This entry determines the biaxial strain in the (0001) plane at which NiSe (NiAs type) attains a density of 7.49 g/cm³, within a tolerance of 0.01 g/cm³. The calculations use PET-OMat-S and were run in UPET. It should be understood that results can be obtained solely at -2, -1, 0, +1 and +2 %.

The initial run is made at 0 %. It gives 7.43 g/cm³. At this stage the result is too low. It is known that stretching a crystal usually lowers its density, and the search therefore moves to -2 %, where the value is 7.56 g/cm³. A linear estimate from the last two results places the target near -0.9 %. The run is therefore made at -1 %, the closest setting available, and yields 7.49 g/cm³. The deviation from the target is within the tolerance, and the search ends here.